One at a time, 8 crystals of space group P4/nmm are calculated with vdW-DF-cx in SIESTA until one shows an effective electron mass of 0.194 mₑ, within 0.020 mₑ.

Listed below is the band gap of each candidate, taken from earlier calculations.

```
candidate  band gap (eV)
LiBiSO               1.4
SrMgF4               6.0
HfPbN2               0.6
BaO                  3.3
ZnGeO2               1.3
YClO                 5.0
BaSrF4               6.7
LaIO                 3.2
```

Earlier results for crystals of space group P4/nmm show that those with a larger band gap mostly have a larger effective electron mass, which guides the choice among these candidates.

The search starts with BaO, which gives 0.669 mₑ. Since the result is too high, the next candidate has a smaller band gap. This is HfPbN2, at 0.6 eV, and it gives 0.206 mₑ. The crystal thus meets the target within the tolerance, and the search ended.